## Tuning CaAg2S2 (P-3m1) to a set median optical transition energy through the pressure

The median optical transition energy of CaAg2S2 (P-3m1) depends on the pressure. Which pressure gives 6.78 eV, within 0.02 eV? HSE06 calculations in VASP 6.6.1 are used to find out. Runs are available only at 0, 5, 10 and 20 GPa.

The search starts at 0 GPa. The result is 6.63 eV.

The first run used the setting at the end of the range, and its value was too low. Only settings on one side remain. The next run uses 10 GPa and gives 6.87 eV.

The last two runs, joined by a straight line, point to about 6.3 GPa. The closest available setting is 5 GPa, which gives 6.78 eV.

This is within the tolerance. The search ends.